We look for a crystal with an elastic constant C11 of 143 GPa, allowing 8 GPa, among 14 crystals that contain gallium. One candidate at a time is calculated with PBE in VASP. The following table collects the formation energy of the candidates from earlier calculations.

```json
[
  {"candidate": "Al4GaAs4P", "structure": "R3m", "formation energy (eV/atom)": -0.481},
  {"candidate": "GaBiO3", "structure": "P6_3/mmc", "formation energy (eV/atom)": -1.432},
  {"candidate": "Y3GaN4", "structure": "P-43m", "formation energy (eV/atom)": -1.096},
  {"candidate": "Al4GaP5", "structure": "I-4m2", "formation energy (eV/atom)": -0.587},
  {"candidate": "Ga2InP3", "structure": "P6_3mc", "formation energy (eV/atom)": -0.319},
  {"candidate": "GaIn2N3", "structure": "P-3m1", "formation energy (eV/atom)": 0.259},
  {"candidate": "ScGa2InO6", "structure": "P-3m1", "formation energy (eV/atom)": -2.197},
  {"candidate": "Al2Ga3InN6", "structure": "P-4m2", "formation energy (eV/atom)": -0.644},
  {"candidate": "Zn3Ga2O6", "structure": "R3m", "formation energy (eV/atom)": -1.586},
  {"candidate": "Ga3SbAs2", "structure": "I-4m2", "formation energy (eV/atom)": -0.258},
  {"candidate": "GaCd3N", "structure": "Pm-3m", "formation energy (eV/atom)": 0.503},
  {"candidate": "Ga3AsP2", "structure": "P3m1", "formation energy (eV/atom)": -0.387},
  {"candidate": "Al2GaBN4", "structure": "P3m1", "formation energy (eV/atom)": -0.859},
  {"candidate": "Ga4SbAsP2", "structure": "P-42m", "formation energy (eV/atom)": -0.284}
]
```

To choose among the candidates, we use what earlier results for crystals that contain gallium show: a higher formation energy mostly comes with a lower elastic constant C11.

The search starts with GaBiO3, which gives 170 GPa. The value is too high. A higher formation energy should help, so Y3GaN4 (−1.096 eV/atom) is next. Its result is 141 GPa. This crystal meets the target of 143 GPa, and the search stops after two runs.